**Finding the biaxial strain in the (0001) plane at which ScAlGa2O6 (R3) reaches a given volume per atom**

The question was which biaxial strain in the (0001) plane gave ScAlGa2O6 (R3) a volume per atom of 9.835 Å³, within 0.010 Å³. It was answered with calculations using MACE-MPA-0 in MACE. Runs were possible only at the following settings: -2.25, -1.5, -0.75 and 0 %.

At 0 %, the first run gave 10.116 Å³.

The current value was too high, and stretching a crystal usually gives it more volume. Accordingly, -0.75 % was chosen as the next setting. Its run gave 10.024 Å³.

The last two runs, joined by a straight line, pointed to about -2.29 %. At -2.25 %, the closest available setting, the result was 9.841 Å³.

This met the tolerance, and no further runs were needed. In total, three runs were made.